Among 12 crystals of space group R3m that contain oxygen, I looked for one with a Fermi velocity of 1.99 ×10⁵ m/s (within 0.10 ×10⁵ m/s), calculating the candidates one after another with PBEsol in Quantum ESPRESSO. For each candidate, the mean nearest-neighbour distance is known from previous calculations and is shown below.

| candidate | mean nearest-neighbour distance (Å) |
|---|---|
| CoPtSeO | 2.0471 |
| LiNiSO | 2.0540 |
| NbVCO | 2.0824 |
| InCuSO | 2.2260 |
| LiVSO | 2.0935 |
| CoHgO2 | 1.9138 |
| AlCuO2 | 1.8234 |
| GaCuO2 | 1.8999 |
| BaHfO2 | 2.1460 |
| GaAgO2 | 1.9362 |
| AlAuO2 | 1.8908 |
| HfTiNO | 2.1470 |

Since earlier results for crystals of space group R3m that contain oxygen show that a larger mean nearest-neighbour distance mostly comes with a higher Fermi velocity, that relation is used to decide which candidate to try.

The first candidate is AlCuO2, and its Fermi velocity comes out at 1.15 ×10⁵ m/s. The value falls short, so the next choice is GaCuO2, whose mean nearest-neighbour distance of 1.8999 Å is larger. Its result is 1.80 ×10⁵ m/s. Following a linear estimate based on the last two results, a mean nearest-neighbour distance near 1.9223 Å should hit the target. Among the candidates left, CoHgO2 (1.9138 Å) is nearest and gives 1.96 ×10⁵ m/s. This crystal fits the requirement, so no further candidates need to be checked.